# How we picked a crystal by its maximum atomic spin moment from crystals that contain tellurium

Here the task was to find, among 12 crystals that contain tellurium, a crystal with a maximum atomic spin moment of 2.309 μB (tolerance 0.200 μB). We worked through them one by one with LDA calculations in CP2K. Before any of this, the crystal structures had been relaxed with rev-vdW-DF2.

From earlier calculations we already had the density of states near the Fermi level of each candidate, listed below.

| candidate | structure | DOS within 0.2 eV of the Fermi level (states/eV per atom) |
|---|---|---|
| Fe2TeSe | P4mm | 0.8 |
| TiMoTe2S2 | P-6m2 | 0.7 |
| VMnTe4 | P-6m2 | 0.6 |
| Mo2GeSnTe6 | R3 | 1.3 |
| Mn2Sb2Te5 | P-3m1 | 0.2 |
| Mg2Mn2Te2SeS | P4mm | 0.2 |
| MnNiTe2 | R3m | 0.5 |
| CrPTe3 | C2/m | 0.3 |
| FeTe | P4/nmm | 0.7 |
| CrTe2 | P-3m1 | 0.5 |
| VGe2SbTe5 | P3m1 | 0.4 |
| CrCuTe2 | P-4m2 | 0.6 |

We relied on a trend from earlier results for crystals that contain tellurium: a higher density of states near the Fermi level mostly came with a smaller maximum atomic spin moment.

The first candidate was CrPTe3, and its maximum atomic spin moment came out as 3.263 μB. That was too high, so the next crystal had a higher density of states near the Fermi level. It was MnNiTe2, with 0.5 states/eV per atom, and it gave 3.694 μB. This time the rule of thumb failed. MnNiTe2 took us further from the target, so the density of states near the Fermi level was not all that counted. We kept going. To bring the value down, the next pick had a higher density of states near the Fermi level. It was Fe2TeSe, whose density of states near the Fermi level was 0.8 states/eV per atom, and the result was 2.181 μB. That matched the target of 2.309 μB, and the search ended after three runs.